Finding a crystal with a set elastic constant C44 among crystals of space group I-4m2 that contain gallium

The task is to pick out, from 11 crystals of space group I-4m2 that contain gallium, a crystal whose elastic constant C44 is 21.5 GPa within 1.0 GPa. Candidates are run one after another with PET-OMat-S in UPET 0.3.1. Formation energy for each candidate, from earlier calculations:

| candidate | formation energy (eV/atom) |
|---|---|
| Al2GaSbAs2 | −0.2947 |
| Ga2InSb3 | −0.1190 |
| Ga2InAs2P | −0.2935 |
| Ga2InSbN2 | 0.0892 |
| Ga3As2P | −0.3535 |
| AlGa2In2Sb5 | −0.1180 |
| AlGa2P2N | −0.3443 |
| Ga7SbAs6 | −0.2920 |
| Ga2InSbAs2 | −0.2147 |
| NbGa2Ru | −0.1864 |
| Cs2RbGa9 | −0.1610 |

Guide for the search: among crystals of space group I-4m2 that contain gallium, the formation energy and the elastic constant C44 have mostly moved in opposite directions in earlier results, a higher formation energy going with a lower elastic constant C44. The first crystal calculated is Ga2InSbAs2, giving 37.6 GPa. Going to a higher formation energy because the value is too high: AlGa2In2Sb5, formation energy −0.1180 eV/atom, result 30.0 GPa. Since the last result is too high, tried Ga2InSbN2 (a higher formation energy, 0.0892 eV/atom) and got 20.7 GPa. Match found: this is the crystal that was looked for. Search closed.